The aim is to find the biaxial strain in the (100) plane at which the product of resistivity and mean free path of IrO2 (rutile) reaches 11.78 ×10⁻¹⁶ Ω m² within 0.01 ×10⁻¹⁶ Ω m². Each run uses PBEsol in the unnamed code. Only the settings -2.25, -1.5, -0.75 and 0 % are available for calculation.

At -2.25 %, the first run yields 11.68 ×10⁻¹⁶ Ω m².

At the starting setting, which lies at one end of the range, the value came out too low. All remaining candidates lie on one side of this setting. Of these, -1.5 % was run next. Its result is 11.72 ×10⁻¹⁶ Ω m².

The target has not yet been reached in this direction. The next run is at 0 % and gives 11.91 ×10⁻¹⁶ Ω m².

From a straight line through the last two results, the target lies at about -1.03 %. The next run is at -0.75 % and gives 11.78 ×10⁻¹⁶ Ω m².

This is within the tolerance. The search is complete.